### Screening crystals of two elements for a target estimated Vickers hardness

We search 9 crystals of two elements for a crystal with an estimated Vickers hardness of 7.98 GPa, accepting deviations up to 0.50 GPa. Each candidate is calculated separately with PBE in SIESTA. Values of the bulk modulus from earlier calculations are available for all candidates and are listed below.

| candidate | structure | bulk modulus (GPa) |
|---|---|---|
| BAs | zinc blende | 123.2 |
| Si3Ge | P3m1 | 79.3 |
| Si3Ge | P-4m2 | 78.7 |
| InP | wurtzite | 60.4 |
| Si3N4 | I-43d | 238.6 |
| SiGe | Pmma | 72.7 |
| AlAs | zinc blende | 66.4 |
| SnC | zinc blende | 112.2 |
| Si3N4 | P6_3/m | 222.8 |

Among crystals of two elements, a higher bulk modulus has in earlier results mostly gone together with a higher estimated Vickers hardness. The search uses this to decide which candidate to try.

We begin with Si3N4 (I-43d), and the calculation gives 21.96 GPa. Since the result lies above the target, we turn to a crystal with a lower bulk modulus, namely Si3Ge (P-4m2) at 78.7 GPa. It gives 8.69 GPa. From the last two results on a straight line, the target lies at about 70.1 GPa in bulk modulus. The run on SiGe (72.7 GPa) gives 7.88 GPa. With this value inside the tolerance, the crystal sought has been found, and the search ends after three runs.